This section searches for the biaxial strain in the (0001) plane that brings the minimum direct gap of WMoS4 (P-6m2) to 1.43 eV, within 0.01 eV. All runs use PBE+D3(BJ) in VASP 6.6.1. The calculations are possible at 0, +0.5, +1 and +1.5 % and at no other setting.

We start at 0 % and obtain 1.55 eV. I start at one end of the range, and the result is too high. This leaves settings on one side only. With +0.5 %, the value becomes 1.49 eV. A linear estimate from the last two points puts the target at about +1.00 %. The closest setting available is +1 %, and it yields 1.43 eV. Since the value is within the tolerance, the search ends.

The following table summarises each run of this search in the order it takes place.

```
strain (%),minimum direct gap (eV)
0,1.55
0.5,1.49
1,1.43
```